### Pressure and the band gap of BaTi2PbO6 (Amm2)

We seek the pressure at which BaTi2PbO6 (Amm2) has a band gap of 2.449 eV, within 0.020 eV. The answer comes from r2SCAN calculations in VASP. The calculations can be done at 0, 5, 10 and 20 GPa only.

First, a run at 0 GPa. It gives 2.672 eV.

The search started from an extreme setting. That run gave a value that was too high. All remaining settings therefore lie on one side. The next choice was 10 GPa, which gave 2.323 eV.

A linear estimate from the last two runs points to about 6.4 GPa. We run the closest setting, 5 GPa, and get 2.458 eV.

This is close enough to the target of 2.449 eV. The search stops here.